## Finding the thickness of a film with (110) faces that gives MnGa (P4/mmm) its target density of states near the Fermi level

For MnGa (P4/mmm), we are looking for the thickness of a film with (110) faces that gives a density of states near the Fermi level of 0.59 states/eV per atom within 0.02 states/eV per atom. Each run is a PBE calculation in VASP. The available settings are 3.8, 7.7, 11.5 and 15.3 Å, and nothing in between can be run.

We started at 7.7 Å and got 0.86 states/eV per atom. That is too high, and one run doesn't tell us which way to go, so we tried 3.8 Å next. It gives 0.99 states/eV per atom. That step went the wrong way, so we crossed to the other side, at 15.3 Å. It gives 0.59 states/eV per atom. That result falls inside the tolerance, which completes the search.

All runs from this round are collected below, oldest first.

```
thickness (Å),DOS within 0.2 eV of the Fermi level (states/eV per atom)
7.7,0.86
3.8,0.99
15.3,0.59
```